This section finds the biaxial strain in the (001) plane that gives InAu2PdSn4 (P2/m) a density of 9.18 g/cm³. The tolerance is 0.01 g/cm³. SevenNet-l3i5 calculations in SevenNet 0.13.0 are used. Calculations can be done at -0.75, 0, +0.75 and +1.5 % only.

The search begins at 0 %, which gives 9.25 g/cm³. So far the value is too high. We know that stretching a crystal usually lowers its density. The search therefore moves to +0.75 % and obtains 9.22 g/cm³.

A straight line through the last two runs reaches the target at about +1.75 %. The nearest available setting is +1.5 %. It gives 9.18 g/cm³. This value is within the tolerance of the target. The search took three runs in total.

Table of all runs, in the order carried out:

```
strain (%)	density (g/cm³)
0	9.25
0.75	9.22
1.5	9.18
```